The goal is the biaxial strain in the (0001) plane that brings the strain normal to the plane of GaS (R-3m) to -0.647 %, with a tolerance of 0.100 %. The runs use PBE+D3(BJ) in the unnamed plane-wave code. Our setup supports runs at -2.4, -1.2, +1.2 and +2.4 % only.

At -1.2 %, the first calculation yields 0.620 %. The value so far is too high. Since a crystal that is stretched in a plane usually gets thinner across it, the search moves to +1.2 %, which gives -0.642 %. This value falls within the tolerance, and the search concludes.